**Finding the biaxial strain in the (0001) plane that gives Al3Ga5Se8 (P3m1) a chosen effective hole mass**

Our goal is an effective hole mass of 0.23 mₑ for Al3Ga5Se8 (P3m1), within 0.01 mₑ, and the setting we can change is the biaxial strain in the (0001) plane. We find it by running PBE+D3 calculations in CP2K. The crystal structures used here were relaxed beforehand with a different method, PBE+D3(BJ). It helps to know from the start that runs are possible only at 0, +1, +2 and +3 % and at no setting in between.

To start, we run the calculation at 0 %. It gives 0.30 mₑ. A value that is too high at an extreme setting narrows the search a good deal: only the settings on one side are left. Following this, we move on to +2 %. The calculation gives 0.23 mₑ. Because this is within the tolerance, the search is finished after two runs.